The task is to find the biaxial strain in the (0001) plane for which the strain normal to the plane of SiC (R3m) equals -0.8 %, allowing 0.1 %. Runs are done with EDIP in LAMMPS. Calculations are limited to the settings -1.6, -0.8, +0.8 and +1.6 %.

First run at -0.8 %: 0.4 %. +0.8 % next, because the value is too high and a crystal that is stretched in a plane usually gets thinner across it. Result: -0.4 %. The last two runs, joined by a straight line, meet the target at roughly +1.60 %. Using +1.6 %, the nearest available, gives -0.8 %. This is close enough to -0.8 %, so the search ends here, after three runs.